Using MS2 in GPAW 26.7.0, we calculate the band gap of 12 crystals that contain tellurium one by one until a value of 1.20 eV, within 0.08 eV, is found. The geometries were taken from a preceding relaxation with PBEsol.

The following table gives the mean atomic mass, which is known for all candidates.

\begin{tabular}{lr}
\hline
candidate & mean atomic mass (u) \\
\hline
Ga2TeS (R-3m) & 74.78 \\
LiGaTe2 (I-42d) & 82.97 \\
ZnHgTeSe (R3m) & 118.14 \\
Al2CdTe2Se2 (P1) & 82.79 \\
Li3TaTe2Se2 (Cmm2) & 76.86 \\
ZnCdTe2 (P-4m2) & 108.25 \\
Sr2PdTeO6 (I4/m) & 50.53 \\
Al2CdTe2Se2 (Ama2) & 82.79 \\
Sr2NiTeO6 (I4/m) & 45.75 \\
Zn4Te3S (Cm) & 84.55 \\
GaIn2TlTe4 (I222) & 126.77 \\
In2TeS (R-3m) & 97.32 \\
\hline
\end{tabular}

For crystals that contain tellurium, earlier results indicate that the band gap is mostly smaller when the mean atomic mass is higher. The search makes use of this. For Al2CdTe2Se2 (P1), the first candidate, the band gap comes out as 0.83 eV. Because this is too low, the search moves to Ga2TeS, a crystal with a lower mean atomic mass of 74.78 u. Its result is 0.00 eV. Contrary to the rule of thumb, Ga2TeS takes the result further from the target. The mean atomic mass evidently does not decide alone, and we continue. Since the result is too low, the next candidate should have a lower mean atomic mass. We choose Sr2NiTeO6, with 45.75 u, and obtain 1.36 eV. A linear estimate from the last two results places the target near a mean atomic mass of 49.17 u. The closest remaining candidate is Sr2PdTeO6 (50.53 u), which yields 1.20 eV. The search thus ends with this crystal, which meets the target within the tolerance.